For MgZn4S5 (R3m), which pressure brings the lattice parameter a to 3.599 Å, within 0.009 Å? We calculate it with LDA, using VASP. The settings we can actually compute are 0, 4, 8 and 16 GPa, and no others.

The first run, at 8 GPa, gives 3.681 Å.

We are too high at the moment. We know that pressure usually shortens the lattice parameters. That points to 16 GPa, which gives 3.605 Å.

That is inside the tolerance. No further runs are needed.